This section searches for the biaxial strain in the (0001) plane at which SiC (P3m1) has a band gap of 1.81 eV, within 0.01 eV. The runs use PBE in VASP. For the crystal structures, a prior relaxation with PBEsol was used. No values are stored for settings other than -3.6, -2.4, -1.2 and 0 %.

A first calculation at -2.4 % yields 1.65 eV. The value is below the target. With only one run, the direction is not yet known, so 0 % is tried next and gives 1.81 eV. That result is close enough to 1.81 eV, and the search stops after two runs.